The question addressed here is which of 11 crystals of space group Cmmm reaches a mean nearest-neighbour distance of 2.13 Å, allowing a deviation of 0.03 Å. Candidates were calculated singly with SevenNet-0 in SevenNet 0.13.0. The mean atomic mass is available for all candidates and is tabulated here.

```
candidate,mean atomic mass (u)
BaTi3Pb2O9,55.95
NbFeO4,35.46
InCuF4,42.39
Na2ScTe2F,60.86
WMo,139.90
La3TiAl2O9,44.17
In2CoAu,121.39
Mn2InB2,49.26
GeSn3O8,46.40
SiGe2SnO8,35.00
Al6CoNiRu4,56.98
```

The selection is guided by earlier results for crystals of space group Cmmm: in these, a higher mean atomic mass mostly goes with a larger mean nearest-neighbour distance.

A first calculation on NbFeO4 yields 2.01 Å. To raise the result, a candidate with a higher mean atomic mass is needed. GeSn3O8, at 46.40 u, gives 1.99 Å. Contrary to the rule of thumb, the result for GeSn3O8 moved away from the target, so the mean atomic mass is evidently not the only factor. The search continues. As the result falls short of the target, the search moves to a higher mean atomic mass. The next candidate, Al6CoNiRu4 (56.98 u), yields 2.54 Å. Linear estimate from the last two results: a mean atomic mass of about 49.09 u. The closest remaining candidate is Mn2InB2, at 49.26 u. It gives 2.09 Å. The next candidate is BaTi3Pb2O9, selected for its higher mean atomic mass of 55.95 u, since the previous value was too low. Its result is 2.16 Å. This crystal meets the target within the tolerance and is the one sought.